Which of 11 crystals of space group Cm that contain bismuth has a shear modulus of 30.64 GPa, within 1.00 GPa? We calculate the shear modulus for one candidate at a time, with PET-OMat-S in UPET 0.3.1. The table below lists the mean nearest-neighbour distance of every candidate, taken from earlier calculations.

| candidate | mean nearest-neighbour distance (Å) |
|---|---|
| Al3Ga3Bi2N4 | 2.114 |
| Mn2BiSbO6 | 2.012 |
| Ga4BiSbAsP | 2.504 |
| Sr2Mg3CdBi2Sb2 | 3.026 |
| Ni3CuSn2Bi | 2.573 |
| In5BiSb4 | 2.880 |
| AlIn3Bi2Sb2 | 2.820 |
| Sn2Bi2Se5 | 2.831 |
| Ga5BiSb4 | 2.698 |
| Ti2BiSbO6 | 1.985 |
| Ta2FeBiO8 | 2.007 |

We can use a trend from earlier results: in crystals of space group Cm that contain bismuth, a larger mean nearest-neighbour distance usually comes with a lower shear modulus.

Starting with AlIn3Bi2Sb2, we get a shear modulus of 17.20 GPa.

The result is below the target, so we move to a smaller mean nearest-neighbour distance. The crystal Ni3CuSn2Bi, at 2.573 Å, gives 30.35 GPa.

That matches 30.64 GPa closely enough, and we have found our crystal.